On the elastic constant C11 of crystals of four elements and the choice of a crystal with a set value

To find which of 12 crystals of four elements reaches an elastic constant C11 of 277.64 GPa to within 10.00 GPa, candidates were calculated in turn using PBE as implemented in the unnamed plane-wave code.

The formation energy of each candidate is known from earlier calculations and is listed in the following table.

```
candidate,formation energy (eV/atom)
Ba2TiPbO6 (Fm-3m),-2.37
LiYTeSe (P3m1),-1.49
In2BSb2P (P3m1),0.22
Al2Ga3As4P (R3m),-0.42
CaHfAl2O6 (P4/mmm),-2.87
MgZn2Cd3O6 (P3m1),-1.36
YScAl2O6 (P-3m1),-3.21
MgCd2Se2S (I-4m2),-0.84
KYHf2O6 (Fm-3m),-2.98
Sr3LiNbO6 (R-3c),-2.76
La2ScAlO6 (R3),-3.15
HfNbAlC (P-3m1),-0.64
```

Among crystals of four elements, a higher formation energy has in earlier results mostly gone with a lower elastic constant C11, which served as a guide in choosing the next candidate.

The initial candidate, LiYTeSe, has a calculated elastic constant C11 of 75.59 GPa. The result lies below the target, and the search moves to a lower formation energy. For YScAl2O6 (-3.21 eV/atom) the calculation yields 274.24 GPa. Its result meets the target of 277.64 GPa within the tolerance, which identifies it as the crystal sought.